We look for the biaxial strain in the (010) plane that brings the density of Si2GeSnC2 (Imm2) to 5.108 g/cm³ (tolerance 0.010 g/cm³), calculating with PBEsol in GPAW. The choice is limited to -0.75, 0, +0.75 and +1.5 %. Settings in between can't be run.

At 0 %, the result is 5.087 g/cm³. The value so far is too low. Since stretching a crystal usually lowers its density, the next setting to try is -0.75 %. It gives 5.135 g/cm³. The search ends without a match. The target of 5.108 g/cm³ falls between the results for -0.75 % and 0 %, two neighbouring settings, and neither result is close enough. 0 % comes nearest with 5.087 g/cm³. Interpolating linearly puts the target at about -0.33 %.